We looked for a formation energy of -0.242 eV/atom, within 0.060 eV/atom, among 11 crystals that contain tin. One candidate at a time was calculated with PBE in VASP 6.6.1.

The following table lists the mean atomic mass, which is known for every candidate.

```
candidate,structure,mean atomic mass (u)
RuSnPb2O6,Pmm2,73.0
Si3Sn2,R3m,64.3
NbSn2O6,P-3m1,47.4
Sn2SeS3,R-3m,68.8
Ge3SnO8,Immm,38.7
ZnSn2O5,Cmcm,47.8
YFe9Sn4,I4/mcm,76.2
Mn3SnN,R-3m,59.5
Tb2GaFe3Sn4,Cmc2_1,103.0
Ni2AuSn,F-43m,108.3
InAgAu2Sn,P3m1,147.1
```

In earlier results for crystals that contain tin, crystals whose mean atomic mass is higher mostly have a higher formation energy. We rely on this trend when selecting candidates. RuSnPb2O6 was calculated first and gave a formation energy of -1.133 eV/atom. The last result fell short of the target. We therefore moved to a higher mean atomic mass and calculated Ni2AuSn (108.3 u), obtaining 0.030 eV/atom. A linear estimate from the last two results places the target near a mean atomic mass of 100.0 u. The closest remaining candidate is Tb2GaFe3Sn4 (103.0 u), which gave -0.218 eV/atom. It is therefore the crystal that was looked for. The search required three runs.